### Elastic constant C12 of TiN (rock salt) as a function of pressure

This section determines, by PBEsol calculations in Quantum ESPRESSO 7.5, the pressure that brings the elastic constant C12 of TiN (rock salt) to 127.9 GPa within 0.7 GPa. The set of permitted settings is restricted to 0, 2.5, 5, 7.5 and 10 GPa.

At 5 GPa the calculation yields 134.6 GPa.

This is too high. A single run does not show the direction of change, so a second run is made at 10 GPa, giving 141.6 GPa.

A straight line through the two most recent runs puts the target at roughly 0.2 GPa. The next run uses 0 GPa, the closest possible setting, and yields 127.6 GPa.

The tolerance is met, and no further runs are needed. The search took three runs.